Hunting through point defects in crystals that contain sulfur for a target change in volume per atom

Using r2SCAN+D3(BJ) in GPAW 26.7.0, I searched 13 point defects in crystals that contain sulfur for a change in volume per atom of 1.9 %, within 0.1 %, one calculation at a time. Here is the distance to the site's neighbours of each candidate, as found in earlier calculations.

```
candidate,crystal structure,defect,mean distance to neighbours (Å)
WMo3S8,Imm2,"Nb-doped, cell of 24 atoms",2.4349
Ga4TeSe2S,P3m1,"Sb-doped, cell of 32 atoms",2.5954
GaInS2,P6_3mc,12.5% Pb,2.7351
Mo2Se3S,P3m1,"Cl-doped, cell of 24 atoms",2.5268
TaS2,CdI2 type,"P-doped, cell of 27 atoms",2.4420
CdHg5SeS5,P3m1,20% Bi,2.8882
TiSnS4,P-3m1,"In-doped, cell of 24 atoms",2.5907
Mo4Se5S3,P3m1,"W-doped, cell of 36 atoms",2.4639
WMoSe2S2,P3m1,12.5% Sb,2.7673
VS2,CdI2 type,"Te-doped, cell of 27 atoms",2.7026
TiMoS4,P-6m2,25% Nb,2.4333
ZrMoS4,P-6m2,"Br-doped, cell of 24 atoms",2.6421
TaMoSeS3,P3m1,16.7% As,2.5200
```

Among point defects in crystals that contain sulfur, earlier results suggest that a larger distance to the site's neighbours mostly goes with a larger change in volume per atom. That gave me a way to choose.

I began with CdHg5SeS5 with 20% Bi and got 5.7 %. The result is above the target, so I picked P-doped TaS2, whose distance to the site's neighbours is smaller at 2.4420 Å. It gives 0.0 %. Drawing a straight line through the last two results, I expect the target near a distance to the site's neighbours of 2.5907 Å. The closest candidate left is In-doped TiSnS4, at 2.5907 Å, which gives 0.8 %. By a straight line through the last two points, the target should lie at a distance to the site's neighbours near 2.7952 Å. I chose WMoSe2S2 with 12.5% Sb (2.7673 Å) and got 1.2 %. So the trail goes cold. The rule behind my search, read together with the values already in hand, points to a distance to the site's neighbours somewhere from 2.7673 Å to 2.8882 Å. None of the untried crystals has one there. Of everything I computed, WMoSe2S2 with 12.5% Sb came nearest, with 1.2 %.